We want to know at which biaxial strain in the (001) plane the mean nearest-neighbour distance of K2NaGaAs2 (Ibam) reaches 2.8858 Å, within 0.0010 Å. We answer this with PET-OMat-S calculations in UPET. Runs are available at -3, -2, -1 and 0 % and at no other settings.

We begin at 0 % and obtain 2.8998 Å.

The value obtained so far is too high. Since stretching a crystal usually moves its atoms apart, the next run uses -1 %, which gives 2.8932 Å.

At -2 %, the available setting closest to the linear estimate of -2.1 % from the last two runs, the result is 2.8854 Å.

With this result inside the tolerance, we stop after three runs.